The task is to find, among 12 crystals of space group C2/m that contain oxygen, one with a net spin moment per atom within 0.02 μB of 0.17 μB. Each candidate requires a separate PBEsol calculation in VASP. Earlier calculations give the following values of volume per atom for the candidates.

```
candidate  volume per atom (Å³)
Na2IrO3                   11.32
Sr2NbRuO6                 12.36
Ca2LuRuO6                 12.47
CoNiO2                     8.84
AlFe2BiO6                 12.13
Na2CoNiO4                  9.51
LiFeS2O8                  11.36
Gd2O3                     14.16
BaMoP2O8                  14.28
LiCrO2                     8.47
Ti3VO8                    10.19
Ca2YRuO6                  12.75
```

Rule from earlier results, limited to crystals of space group C2/m that contain oxygen: a larger volume per atom mostly goes with a larger net spin moment per atom. This rule guides the choice.

Run 1: AlFe2BiO6, 0.43 μB. The result exceeds the target. The next candidate has a smaller volume per atom: LiFeS2O8 (11.36 Å³), giving 0.42 μB. The value is above the target, which calls for a smaller volume per atom. Ti3VO8, at 10.19 Å³, gives 0.08 μB. Since the value lies below the target, Na2IrO3 is chosen for its larger volume per atom of 11.32 Å³. It yields 0.16 μB. This is the crystal sought. The search is complete after four runs.